**Ba2TiSnO6 (P4mm): reaching a target band gap by varying the biaxial strain in the (001) plane**

The question here is at which biaxial strain in the (001) plane the band gap of Ba2TiSnO6 (P4mm) comes to 2.15 eV, to within 0.02 eV. Calculations with PBE in VASP 6.6.1 are used to find it. For this question, results are available only for -2, -1, 0, +1 and +2 %.

At -1 %, the first calculation yields 2.27 eV. Since the result is too high and one run does not show which way to move, a second run follows at 0 %. It yields 2.15 eV. The result is within the tolerance of the target value, so no further runs are needed. In total the search took two runs.